### Matching a target density among crystals of space group I-42m

Calculations with SevenNet-l3i5, run in SevenNet, are made one candidate at a time to find which of 14 crystals of space group I-42m reaches a density of 5.2 g/cm³, within 0.2 g/cm³. The known values of the mean atomic mass for all candidates are as follows.

| candidate | mean atomic mass (u) |
|---|---|
| Hf3TiS8 | 70 |
| La4FeRu3Si4 | 86 |
| SrHf2PbO6 | 75 |
| Al4CSN2 | 23 |
| CdCu2SnSe4 | 84 |
| KNa2SbS4 | 42 |
| BaAg2GeSe4 | 93 |
| RbLaSn2O6 | 56 |
| SrRu2PbO6 | 59 |
| BaAl2SnO6 | 41 |
| BaZrAl2S6 | 47 |
| LiScZr2O6 | 33 |
| LaLuIn2O6 | 64 |
| KLaZr2O6 | 46 |

The choice here is guided by earlier results for crystals of space group I-42m: a higher mean atomic mass mostly comes with a higher density. For LiScZr2O6, the first candidate, the calculated density is 4.3 g/cm³. To bring the value up, the search moves to a higher mean atomic mass. With 42 u, KNa2SbS4 is chosen, and it gives 2.7 g/cm³. Against expectation, KNa2SbS4 gives a value further from the target, so the mean atomic mass is only part of the picture. The search continues. Since the value is too low, we turn to Hf3TiS8, with a higher mean atomic mass of 70 u. The result is 5.7 g/cm³. A linear estimate from the last two results places the target near a mean atomic mass of 65 u. The closest remaining candidate is LaLuIn2O6 (64 u), which yields 7.7 g/cm³. The rule of thumb did not hold for LaLuIn2O6, whose result lies further from the target. The mean atomic mass alone does not decide the outcome, and the search continues. Since the value is too high, we turn to KLaZr2O6, with a lower mean atomic mass of 46 u. The result is 5.3 g/cm³. That matches the target of 5.2 g/cm³, so this is the crystal that was sought.